Target: a density of 10.947 g/cm³ for NiBi (NiAs type), within 0.020 g/cm³. Setting: biaxial strain in the (11-20) plane. Method: MACE-MPA-0 in MACE 0.3.16. The available settings are limited to -1.6, -0.8, 0, +0.8 and +1.6 %.

We start at 0 %, which gives 11.145 g/cm³. The value so far is too high. Since stretching a crystal usually lowers its density, the next run uses +0.8 %, which gives 11.051 g/cm³. The last two runs, joined by a straight line, suggest about +1.69 %. At +1.6 %, the nearest setting on offer, the result is 10.959 g/cm³. This is close enough to 10.947 g/cm³, and the search ends.